For Mg5Hg3SeS7 (P3m1), the question was at which biaxial strain in the (0001) plane its volume per atom would equal 24.4 Å³, within 0.1 Å³. It was answered with SevenNet-l3i5 calculations run in SevenNet 0.13.0. The settings open to the runs were limited to -2, -1, 0, +1 and +2 %.

At 0 %, the first result was 25.0 Å³. At this point the result was too high. It is known that stretching a crystal usually gives it more volume, so the search moved to -1 %. This gave 24.8 Å³. The straight line through the two latest points met the target at about -3.0 %. At -2 %, the nearest available setting, the result was 24.5 Å³. The result matched the target of 24.4 Å³ within the tolerance, and no further runs were made.